## Finding the strain along [11-20] under uniaxial stress that gives Hg2TeSe (P3m1) a target volume per atom

To find the strain along [11-20] under uniaxial stress that brings the volume per atom of Hg2TeSe (P3m1) to 31.92 Å³ (within 0.02 Å³), I ran a series of PBEsol calculations with Quantum ESPRESSO 7.5. Only the following settings are available for the runs: -2.4, -1.2, 0, +1.2 and +2.4 %.

The run at 0 % is the starting point, and it yields 31.84 Å³. At this point the result is too low. The physics helps here: stretching a crystal usually gives it more volume. So +2.4 % is the sensible next step, and it returns 32.01 Å³. A linear estimate from the last two runs says about +1.1 %. So the next run is at +1.2 %, the nearest available, giving 31.93 Å³. That is within the tolerance, so the search stops here.